## Which of the crystals of space group R32 has the maximum zone-centre phonon frequency without LO shift we want

Among 10 crystals of space group R32, is there one whose maximum zone-centre phonon frequency without LO shift comes to 264.42 cm⁻¹, within 50.00 cm⁻¹? The maximum zone-centre phonon frequency without LO shift of each candidate is worked out in turn, using PET-OMat-S in UPET.

For every candidate, the mean atomic mass is known in advance:

| candidate | mean atomic mass (u) |
|---|---|
| V2In3As3 | 84 |
| V2Ga3As3 | 67 |
| V2Al3As3 | 51 |
| LiMnC2O6 | 18 |
| VFeO3 | 31 |
| Cr3Ga2Mo3 | 73 |
| LiAgOs2O6 | 59 |
| SrTiBi2O6 | 65 |
| AlAu5 | 169 |
| Sr2SiCO6 | 31 |

Earlier results for crystals of space group R32 show that those with a higher mean atomic mass mostly have a lower maximum zone-centre phonon frequency without LO shift, which helps to guide the choice.

The search opens with V2In3As3, and the result is 212.57 cm⁻¹. Too low, so we turn to a lower mean atomic mass, choosing Cr3Ga2Mo3 (73 u), which gives 264.34 cm⁻¹. That settles it: this is the crystal that meets the target of 264.42 cm⁻¹.